For SiSn3C4 (P-43m), we searched for the biaxial strain in the (001) plane yielding a mean nearest-neighbour distance of 2.0157 Å within 0.0010 Å, with each run calculated at the LDA level in the unnamed plane-wave code. Runs can be carried out only at -1.6, -0.8, 0, +0.8 and +1.6 %, with no intermediate settings.

The search starts at 0 % with a result of 2.0035 Å. With the current value too low, the choice of the next setting follows from the fact that stretching a crystal usually moves its atoms apart. Accordingly, +0.8 % is calculated next and yields 2.0095 Å. A straight line through the last two runs reaches the target at about +1.63 %. The nearest available setting is +1.6 %, which gives 2.0154 Å. This agrees with the target of 2.0157 Å within the tolerance, and the search therefore ends here.